**A target minimum optical phonon frequency among crystals that contain arsenic**

Using MACE-MPA-0 in MACE 0.3.16, candidates from 13 crystals that contain arsenic are calculated one after the other until one has a minimum optical phonon frequency within 3.00 cm⁻¹ of 84.61 cm⁻¹.

The table below collects the bulk modulus of each candidate, known from previous calculations.

```
candidate            bulk modulus (GPa)
Al2GaInSbAs3 (Amm2)                59.7
Al3Ga2AsN4 (Imm2)                 139.3
AlIn4Sb2As3 (R3m)                  48.3
Ga5AsP2N2 (Cm)                     68.5
InBSbAs (Pmm2)                     55.6
In2AsP (R-3m)                      70.4
Al4InSb4As (R3m)                   50.1
Li2NbAsO6 (R3)                     74.4
Al3In2Sb4As (R3m)                  47.0
Li4Mn4As3P (Amm2)                  68.9
Al6Sb5As (Cm)                      54.8
Al4Sb2AsP (R3m)                    65.8
Al2AsP (F-43m)                     90.7
```

For crystals that contain arsenic, past results show a higher bulk modulus usually together with a higher minimum optical phonon frequency. Candidates are picked accordingly. The search starts with AlIn4Sb2As3, whose minimum optical phonon frequency comes out at 27.91 cm⁻¹. Below target, so the next pick is Al2AsP, whose bulk modulus, 90.7 GPa, is higher. Result: 84.66 cm⁻¹. That matches the target within tolerance, and the search ends with this crystal.